## Finding the pressure that gives La2AlFeO6 (P4/mmm) a chosen lattice parameter a

The lattice parameter a of La2AlFeO6 (P4/mmm) is to be brought to 3.6724 Å, within 0.0050 Å, by choosing the pressure. PBEsol calculations in VASP are used. The possible settings are 0, 5, 10 and 20 GPa. Values between them were not calculated.

The first run, at 10 GPa, gives 3.7239 Å. The result so far was too high. Since pressure usually shortens the lattice parameters, the next run used 20 GPa. It gave 3.6693 Å. This is close enough to the target. The search took two runs in all.